Selection from crystals of space group C2 on the basis of band gap

A crystal with a band gap of 1.09 eV, within 0.20 eV, was searched for among 10 crystals of space group C2. To this end, the band gap was computed with VASP 6.6.1, using RPBE, for one candidate at a time. The crystal structures had been relaxed beforehand with PBEsol. For each candidate, the mean atomic mass is already known and is given in the table below.

| candidate | mean atomic mass (u) |
|---|---|
| W2MoSiGe5 | 95.0 |
| SiSnS4 | 45.8 |
| Al3Ga2Sb5 | 82.9 |
| ScHf2AlO7 | 49.2 |
| CsAlSiO4 | 36.0 |
| Ga3Au2Pt | 133.0 |
| TiGe2O6 | 32.1 |
| LaScHf2O7 | 59.3 |
| ZrRuSi2Ge2 | 65.6 |
| Al2In2Se3S3 | 61.7 |

The choice of the next candidate was based on earlier results for crystals of space group C2, according to which a higher mean atomic mass is mostly accompanied by a smaller band gap.

The first candidate was ScHf2AlO7, for which a band gap of 4.17 eV was obtained.

A crystal with a higher mean atomic mass was required, since the result was too high. For W2MoSiGe5, with 95.0 u, the calculation yielded 0.00 eV.

According to a linear estimate, the target corresponded to a mean atomic mass of about 83.0 u. The next candidate was Al3Ga2Sb5 (82.9 u), which gave 0.97 eV.

This crystal is therefore the one that was sought, and the search was ended.